To find the shear strain between [110] and [001] that brings the band gap of Sr2TiSnO6 (P4/mmm) to 2.66 eV within 0.01 eV, runs with PBEsol in SIESTA are made at several settings. Runs could be performed at 0, +2.25, +4.5 and +6.75 % and at no other settings.

A first calculation at +4.5 % gives 2.62 eV. The value falls short of the target, and with only one run the direction is unknown. A second run at +2.25 % gives 2.66 eV. The result falls within the tolerance, which concluded the search.